### Finding the thickness of a film with (10-10) faces that gives NiTe2 (CdI2 type) a target mean nearest-neighbour distance

The search looks for the thickness of a film with (10-10) faces that brings the mean nearest-neighbour distance of NiTe2 (CdI2 type) to 2.493 Å within 0.001 Å, using PBEsol calculations in VASP 6.6.1. Runs are possible only at 6.6, 10, 13.3 and 16.6 Å.

The search starts at 16.6 Å with a result of 2.520 Å. The first run was made at an end of the range, and its value exceeds the target. This leaves settings on one side only, and 13.3 Å, run next, gives 2.511 Å. The last step went the right way but not far enough, so the next run is at 6.6 Å, further on. It gives 2.493 Å. The target is met at 6.6 Å, with 2.493 Å.